### Adjusting share of Zn replaced by Mg to reach a target transverse speed of sound in Zn2SnO4 (spinel)

Target for this search: a transverse speed of sound of 3.555 km/s for Zn2SnO4 (spinel), within 0.050 km/s, set by choosing the share of Zn replaced by Mg. The runs are done with r2SCAN+D3(BJ)-ATM in the unnamed code. We can run the calculations at 0, 25, 50, 75 and 100 %, and at no other settings.

The first run, at 0 %, gives 2.877 km/s. Too low at the extreme setting means the remaining settings are all on one side. The next run uses 25 % and returns 3.082 km/s. Using a straight line through the two latest results gives about 83 %, and the run at 75 %, the nearest setting, gives 3.566 km/s. This lies within the tolerance, so the search ends here.